**Exercise: finding a target density among crystals that contain scandium**

Which of 10 crystals that contain scandium has a density of 5.51 g/cm³, to within 0.10 g/cm³? The density is calculated for one candidate at a time, with r2SCAN+rVV10 in the unnamed plane-wave code.

For every candidate, the mean atomic mass is already known and is given in the following table.

<table>
<tr><th>candidate</th><th>structure</th><th>mean atomic mass (u)</th></tr>
<tr><td>Sc2SnTe4</td><td>R-3m</td><td>102.72</td></tr>
<tr><td>Sc4GeTe7</td><td>P-3m1</td><td>95.47</td></tr>
<tr><td>Sc2PbTe4</td><td>R-3m</td><td>115.36</td></tr>
<tr><td>LuSc3Au4Sn4</td><td>P-43m</td><td>131.05</td></tr>
<tr><td>ScGeSb3S7</td><td>P3m1</td><td>58.94</td></tr>
<tr><td>Sc2GaInGe4Te10</td><td>P3m1</td><td>102.28</td></tr>
<tr><td>Sc2GeTe4</td><td>R-3m</td><td>96.13</td></tr>
<tr><td>ScBP2</td><td>P-3m1</td><td>29.43</td></tr>
<tr><td>ScB3N4</td><td>Imm2</td><td>16.68</td></tr>
<tr><td>ScAl3Ga4O12</td><td>P1</td><td>29.84</td></tr>
</table>

In earlier results for crystals that contain scandium, crystals with a higher mean atomic mass have usually had a higher density. The search makes use of this trend.

Our first candidate, ScBP2, gives 3.25 g/cm³. The value lies below the target, and the next choice is therefore Sc4GeTe7, with a higher mean atomic mass of 95.47 u. Its result is 5.38 g/cm³. A linear estimate from the last two results suggests a mean atomic mass of about 99.50 u. Among those left, Sc2GaInGe4Te10 is nearest, with 102.28 u. Its result is 6.02 g/cm³. Since the value is too high, we try Sc2GeTe4, whose mean atomic mass is lower at 96.13 u. The result is 5.49 g/cm³. The target of 5.51 g/cm³ is met within the tolerance, so this is the crystal we wanted.